For ZnPbO2 (P4mm), the mean nearest-neighbour distance depends on the strain along [100] under uniaxial stress. This search finds the strain along [100] under uniaxial stress that gives a mean nearest-neighbour distance of 2.0710 Å, within 0.0007 Å. The calculations are done with LDA in CP2K. Runs are possible only at the following settings: -3, -2, -1 and 0 %.

At 0 %, the first run gives 2.0724 Å. The value so far is too high. Since stretching a crystal usually moves its atoms apart, the next setting is taken from the side this points to. That setting is -1 %. It gives 2.0690 Å. The results for the neighbouring settings -1 % and 0 % enclose the target of 2.0710 Å. Both lie outside the tolerance. The workflow reports 0 % as the closest, with 2.0724 Å. A straight line through the two results crosses the target at about -0.4 %.